Calculations with PBEsol in the unnamed plane-wave code tell us at which biaxial strain in the (001) plane the Fermi velocity of TiGa3 (I4/mmm) equals 5.431 ×10⁵ m/s within 0.020 ×10⁵ m/s. The available runs use -0.5, 0, +0.5 and +1 %, and nothing lies in between.

The search begins at +1 %, which gives 5.280 ×10⁵ m/s. The search starts at the end of the available range, but the value there is too low. As a result, every remaining candidate lies on one side, and 0 % comes next. It yields 5.557 ×10⁵ m/s. The last two runs, joined by a straight line, point to about +0.45 %. At +0.5 %, the nearest available setting, we find 5.417 ×10⁵ m/s. This lies within the tolerance, so the search stops after three runs.